At what strain along [11-20] under uniaxial stress does the density of GaInSb2 (R3m) come to 5.597 g/cm³, within a tolerance of 0.005 g/cm³? Calculations with PBEsol in VASP are used to find out. For this question the available runs cover -2, -1, 0, +1 and +2 % only.

The opening run is made at 0 % and comes out at 5.623 g/cm³.

Given that stretching a crystal usually lowers its density, a result that is too high calls for a move toward +2 %. The run there gives 5.575 g/cm³.

A straight line through the last two runs reaches the target at about +1.1 %. The nearest available setting is +1 %, which gives 5.599 g/cm³.

This meets the target of 5.597 g/cm³ within the tolerance, and the search is complete.

The runs described above are listed in the table below in the order in which they were made.

| strain (%) | density (g/cm³) |
|---|---|
| 0 | 5.623 |
| 2 | 5.575 |
| 1 | 5.599 |